For Si11Ge (C2), which shear strain between [100] and [010] brings the mean nearest-neighbour distance to 2.3521 Å? We accept a result within 0.0004 Å. Calculations are done with r2SCAN, using VASP. Only 0, +0.75, +1.5 and +2.25 % can be used as settings.

At 0 %, the first run gives 2.3572 Å. The first run used the setting at one end of the range, and its value came out too high. Only settings on one side remain, so +1.5 % is next. It gives 2.3519 Å. This is within the tolerance. The search ends after two runs. Between the runs, an interpolation puts exactly 2.3521 Å at about +1.443 %.